Finding the biaxial strain in the (110) plane that gives TiAg (P4/nmm) the wanted Fermi velocity

We want to find the biaxial strain in the (110) plane at which TiAg (P4/nmm) has a Fermi velocity of 4.08 ×10⁵ m/s, within 0.01 ×10⁵ m/s. The runs are done with PBE in SIESTA. Keep in mind that calculations are available only at -0.8, 0, +0.8 and +1.6 %, so the answer has to be one of these settings.

The first run, at 0 %, gives 4.06 ×10⁵ m/s.

Too low. To learn which direction helps, we make a second run at +0.8 % and obtain 3.75 ×10⁵ m/s.

Moving away from the target tells us to reverse. A run at -0.8 % yields 4.08 ×10⁵ m/s.

That is within the tolerance, which ends the search after three runs.